For Hf2TiN3 (Immm), I searched for the biaxial strain in the (001) plane that gives a strain normal to the plane of 0.659 % within 0.100 %, using PET-OMat-S in UPET. There are no runs outside -1.6, -0.8, +0.8 and +1.6 %, so intermediate settings cannot be checked.

A first run at -1.6 % yields 1.327 %.

Current result: too high. A crystal that is stretched in a plane usually gets thinner across it, so the correction points one way, and -0.8 % is the next run. It gives 0.658 %.

That is close enough to 0.659 % to be within the tolerance, so no further runs are needed.

Interpolated between the runs, 0.659 % exactly corresponds to about -0.801 %.